The aim is a band gap of 4.07 eV for C (diamond), within 0.01 eV, by changing the biaxial strain in the (111) plane. Each setting was calculated with PBE, using VASP 6.6.1. Since the calculations can only be done at -1.5, -0.75, 0, +0.75 and +1.5 %, the question really comes down to which of these settings gets closest.

A first run at +1.5 % gives 4.03 eV.

Starting at an extreme setting has a useful consequence here: the value was too low, so every remaining candidate lies on the same side. The next run used 0 % and returned 4.12 eV.

The last two points, joined by a straight line, hit the target at about +0.83 %. The nearest setting to that is +0.75 %, which comes out at 4.07 eV.

This is close enough to the target of 4.07 eV, and the search ends after three runs.